# Matching a set shear modulus within crystals that contain titanium

Which of these 9 crystals that contain titanium has a shear modulus of 135.1 GPa, within 2.0 GPa? We find out by calculating one candidate after another with PET-OMAD-S in UPET 0.3.1.

The table lists the volume per atom of every candidate, taken from earlier calculations.

```
candidate,volume per atom (Å³)
ScTi (Pmma),19.820
Zr2TiN3 (I4/mmm),11.056
ZrTiV2Si4 (Pm),14.400
TiNb7N8 (Cmmm),10.373
Ti2W2CN (Imm2),12.177
Ti2NbN2 (R3m),11.304
TiPtMo6 (Pm-3),15.377
TiRu5W4 (P4/mmm),14.443
ZrTi4N5 (R-3m),9.772
```

Among crystals that contain titanium, a larger volume per atom has mostly gone with a lower shear modulus in earlier results, so the search uses that. First candidate: TiPtMo6. Its shear modulus comes out at 104.7 GPa. The value falls short. A smaller volume per atom should help, so Ti2NbN2, at 11.304 Å³. It gives 90.5 GPa. The result for Ti2NbN2 moved away from the target, against the rule of thumb. So the volume per atom is not all that counts. The search goes on. Since that is too low, we pick a crystal with a smaller volume per atom, namely ZrTi4N5 at 9.772 Å³. It gives 153.9 GPa. A linear estimate puts the required volume per atom at about 10.226 Å³. Among the remaining crystals TiNb7N8, at 10.373 Å³, is nearest. Its result is 134.4 GPa. That settles it. This crystal is the one looked for.